To find the pressure at which Sr2HfMnO6 (P4/mmm) has a lattice parameter a of 3.9787 Å (within 0.0070 Å), calculations were run with SevenNet-l3i5 using SevenNet 0.13.0. The settings covered by the runs are 0, 5, 10, 15 and 20 GPa. No other settings can be checked with this data.

The search starts at 0 GPa, where the result is 4.0619 Å. The current value is too high, and pressure usually shortens the lattice parameters. The search therefore moves to 10 GPa, which gives 3.9804 Å. The result is within the tolerance, so the search stops here.